## The mean nearest-neighbour distance of SnPb7Se4S4 (Cmmm) as a function of biaxial strain in the (100) plane, with a search for a target value

For SnPb7Se4S4 (Cmmm), I want the biaxial strain in the (100) plane that puts the mean nearest-neighbour distance at 2.999 Å, within 0.001 Å. The runs use PET-MAD-S 1.6 in UPET. I could only run the calculations at -1.5, -1, -0.5 and 0 %.

My first run is at 0 % and yields 3.016 Å. The last result was too high. Since stretching a crystal usually moves its atoms apart, the target lies toward −0.5 %, and that run gave 3.010 Å.

From a straight line through the last two points, the target should lie at about −1.42 %. The closest setting I can use is −1.5 %, and it gives 2.989 Å. A straight line through the last two runs reaches the target at about −1.02 %. The nearest available setting is −1 %, which gives 2.999 Å. With this, the search is done. The result is within the tolerance, and it took four runs.